This part concerns Hf2TiVN4 (P4mm). Using PBEsol calculations in VASP 6.6.1, I search for the pressure at which its lattice parameter c is 8.638 Å, give or take 0.004 Å. I can only run calculations at the following settings: 0, 2, 4 and 8 GPa.

At 0 GPa I get 8.681 Å. The value so far was too high. Since pressure usually shortens the lattice parameters, I moved to 2 GPa, on the side this points to, and obtained 8.658 Å.

From a straight line through the two most recent points, the target should be near 3.7 GPa. Running at 4 GPa, the closest available setting, gives 8.635 Å. That is close enough to the target of 8.638 Å, and the search ends here.